The question was which of 9 crystals of two elements reaches an effective hole mass of 0.57 mₑ within 0.09 mₑ, and we answered it by calculating one candidate at a time with PBE in CP2K. Each structure was first relaxed with r2SCAN, and these calculations started from the result. From earlier calculations, the candidates have the following values of minimum direct gap.

| candidate | structure | minimum direct gap (eV) |
|---|---|---|
| ZrO2 | fluorite | 3.9 |
| ZnS | P6_3mc | 2.1 |
| CdS | P6_3mc | 1.1 |
| SnO2 | Pccn | 0.5 |
| ZnSe | wurtzite | 1.3 |
| HfO2 | P2_1/c | 4.2 |
| TiO2 | fluorite | 1.8 |
| HfO2 | fluorite | 4.0 |
| GeO2 | Pccn | 3.3 |

For crystals of two elements, earlier results show a larger effective hole mass mostly where the minimum direct gap is larger, so this trend guides the search. The search began with HfO2 (fluorite), with a result of 0.73 mₑ. The value is above the target, and the next candidate therefore has a smaller minimum direct gap. For ZrO2, with 3.9 eV, the result is 0.71 mₑ. Since the result is too high, we chose GeO2, whose minimum direct gap is smaller at 3.3 eV, and obtained 2.68 mₑ. The outcome for GeO2 runs against the rule of thumb, showing that the minimum direct gap does not account for everything. The search continued. Since the result is too high, we chose SnO2, whose minimum direct gap is smaller at 0.5 eV, and obtained 0.52 mₑ. This lies within the tolerance around the target of 0.57 mₑ, so this crystal is the one sought, found after four runs.